At what biaxial strain in the (001) plane does the minimum direct gap of BaSn2PbO6 (Amm2) reach 1.605 eV, to within 0.020 eV? We answer this with PBE calculations in GPAW. Calculations are available only at -1.6, -0.8, +0.8 and +1.6 %, so the answer has to be one of these settings.

Starting at +1.6 %, we find 1.195 eV.

+0.8 % comes next, because the first run sat at an extreme of the range and fell short. It gives 1.343 eV.

The linear estimate from the last two runs is about -0.62 %. The nearest setting we can use is -0.8 %, giving 1.535 eV.

A linear estimate based on the last two results gives about -1.38 %. The closest setting available is -1.6 %, and there the result is 1.612 eV.

This lies within the tolerance, so 1.605 eV counts as reached after four runs in total.